**Screening crystals of space group P6_3/mmc that contain nitrogen by Young's modulus**

There are 9 crystals of space group P6_3/mmc that contain nitrogen to choose from. We want one whose Young's modulus is 517.42 GPa, within 10.00 GPa, and we calculate one candidate at a time with r2SCAN in the unnamed code.

Earlier calculations give the volume per atom of each candidate. The table below lists these values.

```
candidate,volume per atom (Å³)
MgWN2,9.7
TiMoN2,9.8
ScN,13.4
CdWN2,11.3
SrCuN,15.1
Hf2SN2,14.2
Zr2RuN,15.2
YN,17.1
ZnWN2,9.8
```

We can make use of earlier results for crystals of space group P6_3/mmc that contain nitrogen. In those, the volume per atom and the Young's modulus mostly move in opposite directions, so a larger volume per atom points to a lower Young's modulus. Our first calculation is for YN. The Young's modulus is 146.23 GPa. The result falls short of the target. So we look for a smaller volume per atom and take TiMoN2, with 9.8 Å³. Its result is 525.60 GPa. This crystal meets the target of 517.42 GPa. The search took two runs.